# Share of Sn replaced by Pt as a control of the band gap in SnS2 (CdI2 type)

At which share of Sn replaced by Pt does the band gap of SnS2 (CdI2 type) come to 0.933 eV, within 0.070 eV? We answer this with TASK calculations in GPAW 26.7.0. Structural relaxation had been carried out with r2SCAN+D3(BJ) before the present calculations. Calculations are available only at 0, 25, 50, 75 and 100 %.

A first run at 0 % returns 2.238 eV. At the extreme setting the first result was too high, which leaves settings on one side only. The next run, at 25 %, gave 1.839 eV. From the last two runs, a linear estimate puts the target at about 82 %. The closest available setting is 75 %, which gives 1.236 eV. Since the last step approached the target without reaching it, we go further, to 100 %, and obtain 0.930 eV. The target of 0.933 eV is thus met within the tolerance, and the search stops here.